Among 11 crystals of four elements, we looked for a crystal with a mean nearest-neighbour distance of 2.180 Å, within 0.020 Å. Each candidate was calculated separately with AM05 in VASP. The known mean atomic mass of each candidate is given below.

| candidate | mean atomic mass (u) |
|---|---|
| SrHf2SnO6 (P4/mmm) | 65.9 |
| Ti2NbRu4W (Pmmm) | 97.1 |
| Ba3SrNb2O9 (P-3m1) | 55.3 |
| NbInPb2O6 (P4/mmm) | 71.8 |
| AlInFe6C2 (Fm-3m) | 50.1 |
| TiCd2GeO6 (R3) | 44.1 |
| Ti2TaNbRu4 (Pmmm) | 96.7 |
| RbSr3AsSe2 (P4/mmm) | 83.0 |
| Cu3AsSe2S2 (Cmm2) | 61.0 |
| ScNbPb2O6 (Amm2) | 64.8 |
| Ca2ZrTaO6 (P4/mmm) | 44.8 |

Among crystals of four elements, earlier results indicated that the mean nearest-neighbour distance was mostly larger where the mean atomic mass was higher. The search was guided by this.

1. The calculation for the first candidate, RbSr3AsSe2, gave 3.076 Å.
2. That was too high, so a crystal with a lower mean atomic mass came next: TiCd2GeO6, whose mean atomic mass was 44.1 u. It gave 1.966 Å.
3. The last two results, joined by a straight line, suggested a mean atomic mass of about 51.6 u. The next run was therefore for AlInFe6C2, at 50.1 u, and gave 2.036 Å.
4. A linear estimate from the last two results placed the target near a mean atomic mass of 62.4 u. The closest remaining candidate was Cu3AsSe2S2 (61.0 u), which gave 2.291 Å.
5. Drawing a straight line through the last two results gave a mean atomic mass of about 56.3 u for the target. We chose Ba3SrNb2O9, whose mean atomic mass of 55.3 u was nearest among those left, and obtained 2.170 Å.

That result matched 2.180 Å within the tolerance, so the search stopped after five runs.